The task is to find the biaxial strain in the (001) plane at which the minimum direct gap of Si3GeO8 (C2/m) reaches 3.554 eV, within 0.020 eV, using PBEsol calculations in GPAW. Only the settings 0, +0.8, +1.6 and +2.4 % were available for the runs.

With the setting at 0 %, the first result is 3.706 eV.

A value above the target came from the very first run, which used an extreme setting. Only the settings on the opposite side are left, and +0.8 % is tried next, giving 3.565 eV.

Here the target of 3.554 eV is met within the tolerance, after two runs in total.